We search 16 point defects in crystals that contain selenium for a change in volume per atom of −2.327 %, allowing 0.100 %. The change in volume per atom of each candidate is computed separately with optB88-vdW in CP2K 2026.2. Below is the distance to the site's neighbours of each candidate, as obtained in earlier calculations.

```
candidate	crystal structure	defect	mean distance to neighbours (Å)
Cd2TeSe	P-4m2	As-doped, −2.4% biaxial strain in the (001) plane, cell of 32 atoms	2.620
Mo2SeS3	P3m1	Cl-doped, cell of 24 atoms	2.541
WMoSe4	P-6m2	6.25% Sb	2.791
TiMoSe4	P-6m2	V-doped, cell of 24 atoms	2.531
InCuSe2	I-42d	25% Si	2.491
Hf2TeSeS2	Pm	Ta-doped, cell of 24 atoms	2.544
NbMoTeSe3	P3m1	As-doped, cell of 24 atoms	2.585
PbSe	rock salt	S-doped, cell of 32 atoms	3.091
WMo3Se3S5	Pm	Cl-doped, cell of 24 atoms	2.571
Cd6Se5S	Cm	10% Cl	2.825
HfPtTeSe3	Pm	16.7% I	2.919
Hf2TeSe2S	P3m1	Sb-doped, cell of 24 atoms	2.958
Pb2SeS	R-3m	Sb-doped, cell of 28 atoms	3.146
PtSnSe4	P-3m1	Sb-doped, cell of 24 atoms	2.831
Hf2SeS3	P3m1	In-doped, cell of 24 atoms	2.643
Pt4Se7S	Pm	7.14% As	2.549
```

Earlier results for point defects in crystals that contain selenium show that those with a larger distance to the site's neighbours mostly have a larger change in volume per atom. This guides the choice of candidates.

The calculation for WMoSe4 with 6.25% Sb, the first candidate, yields a change in volume per atom of 1.653 %. The result exceeds the target. We move to a smaller distance to the site's neighbours and take V-doped TiMoSe4 (2.531 Å), which yields −0.364 %. Since the value is above the target, we turn to InCuSe2 with 25% Si, with a smaller distance to the site's neighbours of 2.491 Å. It returns −2.292 %. The result is close enough to −2.327 %, and this crystal completes the search.